### Uniaxial stress of Ta3Nb2VN6 (P-6) as a function of strain along [0001] under uniaxial stress

Sought: the strain along [0001] under uniaxial stress that gives Ta3Nb2VN6 (P-6) a uniaxial stress of -2.83 GPa, within 0.60 GPa. All runs were made with PBEsol in SIESTA. No settings other than -1, -0.5, +0.5 and +1 % were considered in the calculations.

The value obtained in the first run, at +1 %, is 5.83 GPa. The next run used -0.5 %, which gave -3.10 GPa. This setting was chosen on the side indicated by physics, since more stretching needs more tensile stress and the preceding value was too high. The target -2.83 GPa is thereby reached within the tolerance, and no further runs were made.